**The biaxial strain in the (110) plane needed for a given band gap of GaN (rock salt)**

Here I looked for the biaxial strain in the (110) plane that gives GaN (rock salt) a band gap of 2.119 eV, allowing a deviation of 0.020 eV. All runs used DD-RSH-CAM in VASP 6.6.1. Before these calculations, the structures were relaxed with HSE06, which is a different method from the one used for the values here. One thing to be aware of is that the setting cannot be varied freely. Runs are possible at -1.5, -0.75, 0, +0.75 and +1.5 % and at no other values.

The first run, at 0 %, gives 2.451 eV. That lies above the target, and from one run there is no way to know the right direction. So I checked -1.5 %, and it gives 2.485 eV.

The direction was wrong, so the next setting lies on the other side: +0.75 %, with the result 2.279 eV. The value moved toward the target, though not far enough. Going further, to +1.5 %, gives 2.109 eV. Since this is within the tolerance, the search is finished, with four runs in total.